To find the biaxial strain in the (0001) plane giving ScInO3 (R-3) an in-plane stress of 3.184 GPa (tolerance 0.300 GPa), a series of PBEsol calculations was run in CP2K. Settings other than -1, -0.5, +0.5 and +1 % cannot be run.

The first run, at −1 %, gives −3.353 GPa.

Given that the present value is too low and that more stretching needs more tensile stress, the appropriate next setting is +0.5 %. It gives 1.619 GPa.

A straight line through the last two points meets the target at about +0.97 %, so the next run is at +1 %, the nearest available setting. It gives 3.200 GPa.

This meets the target of 3.184 GPa within the tolerance, and the search stops here.

For reference, the runs are tabulated below in the order in which they were carried out.

| strain (%) | in-plane stress (GPa) |
|---|---|
| −1 | −3.353 |
| 0.5 | 1.619 |
| 1 | 3.200 |